The task is to find, among 12 crystals that contain silicon, a crystal with a density of 9.9 g/cm³, within 0.2 g/cm³. Each candidate is calculated in turn with MACE-MPA-0 in MACE. For every candidate, the mean atomic mass is already known and listed here.

```
candidate   structure  mean atomic mass (u)
SrSiGePbO6       Pmmm                  49.2
Ni3PdSi4           Pm                  49.4
ZrHf2SiO8        Cmm2                  50.4
SiPb2O4        I4/mmm                  72.4
NiPdSiGe       Pmc2_1                  66.5
TiVSi4           P2/c                  35.2
SiPb6O8         F-43m                  93.3
ZrTiSi2        Pmc2_1                  48.8
Si9Ge           I-4m2                  32.5
CoMoSi4          Cmmm                  44.5
Pd6SiGe2        P-62m                  90.2
ZrHf2SiS8          Cm                  61.1
```

Earlier results for crystals that contain silicon show that those with a higher mean atomic mass mostly have a higher density. We use this to guide the choice.

The first candidate is NiPdSiGe, with a density of 7.8 g/cm³.

We need to go up, so we try a higher mean atomic mass: Pd6SiGe2 at 90.2 u, which gives 9.9 g/cm³.

This crystal is the one we were looking for, and the search stops here.